At which thickness of a film with (111) faces does the band gap of SrCl2 (fluorite) come to 5.251 eV, within 0.007 eV? Calculations with PBE+D4 in the unnamed plane-wave code answer this. Results are available for 4, 8, 12 and 16 Å, and nowhere in between.

The first run, at 16 Å, gives 5.268 eV. Starting from an end of the range produced a value that was too high, so all remaining candidates lie on one side. Next in line is 12 Å, with a result of 5.250 eV. This is within the tolerance, so the search ends here.